# Biaxial strain in the (001) plane as a route to a target effective hole mass in ScTaSiGeO8 (I-4m2)

At which biaxial strain in the (001) plane does the effective hole mass of ScTaSiGeO8 (I-4m2) reach 2.626 mₑ, within 0.030 mₑ? Calculations with r2SCAN+rVV10 in VASP 6.6.1 answer this. The structures come from an earlier relaxation with r2SCAN. The available settings are 0, +0.8, +1.6 and +2.4 %, and no others can be run.

At 0 %, the first value is 3.206 mₑ.
The first run used a setting at one end of the range, and its result was too high. Only settings on one side of it remain. The next run uses +0.8 % and gives 2.906 mₑ.
Drawing a straight line through the last two results puts the target near +1.55 %. The next run is at +1.6 %, the nearest setting available, and gives 2.640 mₑ.
That lies within the tolerance around the target of 2.626 mₑ. The search stops here.